### Finding a crystal with a given band gap among crystals that contain aluminium

This example searches among 9 crystals that contain aluminium. The goal is a band gap of 3.67 eV, within 0.10 eV. Each run calculates one candidate with G0W0@PBEsol in VASP. The structures used here come from an earlier relaxation with r2SCAN. The table lists the known mean atomic mass of each candidate.

```
candidate  structure  mean atomic mass (u)
AlGa2P3           Cc                 43.23
Al3GaAs3P        R3m                 50.80
Al2InAs2P      I-4m2                 58.27
YAlO3       P6_3/mmc                 32.78
Al3InN4           Cm                 31.47
Cs2AlGaS4         C2                 61.35
SrZrAl2O6     P4/mmm                 32.88
Al3GaSb4       P-43m                 79.71
LaAlO3          Imma                 42.78
```

What do earlier results tell us? For crystals that contain aluminium, the band gap is mostly smaller when the mean atomic mass is higher. We pick candidates with this in mind.

We start with Al2InAs2P. The result is 1.88 eV.

The value is below the target. The next candidate should have a lower mean atomic mass. We take AlGa2P3, whose mean atomic mass is 43.23 u. The result is 2.22 eV.

This is too low. So we pick a crystal with a lower mean atomic mass: Al3InN4, with 31.47 u. It gives 3.62 eV.

The search ends here, since this crystal is the one we looked for.